Out of 15 crystals that contain aluminium, we look for a crystal whose formation energy comes to -1.814 eV/atom, allowing 0.070 eV/atom. Its formation energy is computed candidate by candidate with PBEsol in the unnamed code. For each candidate, the mean atomic mass is known in advance, as shown in the following table.

```
candidate              mean atomic mass (u)
Al4Sb3As (P-43m)                         69
AlGa3SbAsP2 (Pmm2)                       62
Y3AlO (Pm-3m)                            62
HfAl2W3C2 (P3m1)                        101
Sc7AlN8 (Fmm2)                           28
Al3W (I4/mmm)                            66
BaSrNbAlO6 (I4/mmm)                      44
Al5In3As8 (Cm)                           67
Al2Ga4Sb3P3 (P3m1)                       66
TaAlCN (P3m1)                            58
Hf3Al2MoN2 (P3m1)                        89
AlGa3In2Sb6 (P3m1)                      100
TiAlRu (I4mm)                            59
Al2W (P6_222)                            79
Sc3Al3Ga2In3BN12 (P3)                    37
```

The choice of candidates is guided by what earlier results show for crystals that contain aluminium, namely that those with a higher mean atomic mass mostly have a higher formation energy. The first candidate is HfAl2W3C2, and its formation energy comes out as -0.232 eV/atom. Being above the target, the result points toward a lower mean atomic mass, so we calculate AlGa3SbAsP2 (62 u) and find -0.304 eV/atom. Since the value lies above the target, we turn to a crystal with a lower mean atomic mass, namely Sc7AlN8 with 28 u, and obtain -1.824 eV/atom. With that, the search is over, since this crystal matches the target within the tolerance after three runs.